Effective hole mass as a selection criterion within crystals that contain lithium

Among 11 crystals that contain lithium, which has an effective hole mass of 1.537 mₑ, within 0.100 mₑ? To find out, we calculated the effective hole mass of one candidate at a time with PBE in CP2K 2026.2. The following table lists the minimum direct gap of each candidate, taken from earlier calculations.

<table>
<tr><th>candidate</th><th>structure</th><th>minimum direct gap (eV)</th></tr>
<tr><td>LiNbO3</td><td>R-3</td><td>3.97</td></tr>
<tr><td>Li2ScInI6</td><td>Fm-3m</td><td>1.74</td></tr>
<tr><td>SrLi2Nb2O7</td><td>I4/mmm</td><td>1.97</td></tr>
<tr><td>KLiZrS3</td><td>Cmcm</td><td>1.61</td></tr>
<tr><td>LiPSe2</td><td>Cm</td><td>0.30</td></tr>
<tr><td>LiYTe2</td><td>R3m</td><td>2.05</td></tr>
<tr><td>RbLiTa2O6</td><td>R3m</td><td>2.78</td></tr>
<tr><td>SrLi3GaTe4</td><td>P-43m</td><td>0.49</td></tr>
<tr><td>Li3AsO4</td><td>Pmn2_1</td><td>4.29</td></tr>
<tr><td>Li3PO4</td><td>Pmn2_1</td><td>6.00</td></tr>
<tr><td>LiPbOF</td><td>P4/nmm</td><td>2.64</td></tr>
</table>

In earlier results for crystals that contain lithium, the minimum direct gap and the effective hole mass mostly rise together, so that a larger minimum direct gap goes with a larger effective hole mass. We use this to pick candidates.

Starting with LiYTe2, we obtain an effective hole mass of 1.048 mₑ. This is too low, so the next candidate should have a larger minimum direct gap. We chose RbLiTa2O6, with a minimum direct gap of 2.78 eV, which gives 1.545 mₑ. With this result, the crystal is identified after two runs.